We looked for the biaxial strain in the (11-20) plane at which CoCuSn2 (P-3m1) has a Fermi velocity of 5.814 ×10⁵ m/s, to within 0.005 ×10⁵ m/s, using r2SCAN in GPAW 26.7.0. Only the settings -1.5, -1, -0.5 and 0 % were available for the runs.

The first run, at -1 %, gave 5.858 ×10⁵ m/s.

The value was above the target. Since the direction was not yet known, we tried 0 % next and got 5.802 ×10⁵ m/s.

The target was bracketed by -1 % and 0 %. We ran -0.5 % next, between the two, and obtained 5.825 ×10⁵ m/s.

We found no setting that hit 5.814 ×10⁵ m/s within the tolerance. The neighbouring settings -0.5 % and 0 % fell on either side of it, and the closer result came from -0.5 %, at 5.825 ×10⁵ m/s. A straight line through both results crossed the target near -0.26 %.

The following table lists the runs in the order in which they were done.

| strain (%) | mean Fermi velocity (×10⁵ m/s) |
|---|---|
| -1 | 5.858 |
| 0 | 5.802 |
| -0.5 | 5.825 |